The biaxial strain in the (001) plane required for a prescribed Fermi velocity in CoNiB2 (Amm2)

I ask at which biaxial strain in the (001) plane the Fermi velocity of CoNiB2 (Amm2) reaches 3.293 ×10⁵ m/s, within 0.020 ×10⁵ m/s, and answer this with BLYP calculations in SIESTA. Before these calculations, I relaxed the crystal structures with a different method, PBEsol. Only the settings -3, -1.5, 0, +1.5 and +3 % could be computed, so the answer has to be chosen from among them.

The initial run at 0 % gives a value of 3.413 ×10⁵ m/s. This is too high, and a single run does not show which direction to take, so I run a second calculation at -3 %. It gives 3.629 ×10⁵ m/s. Following a straight line through the last two runs, the target should lie near +1.7 %. The nearest available setting, +1.5 %, gives 3.283 ×10⁵ m/s. This is close enough to 3.293 ×10⁵ m/s to meet the tolerance, and I stopped there.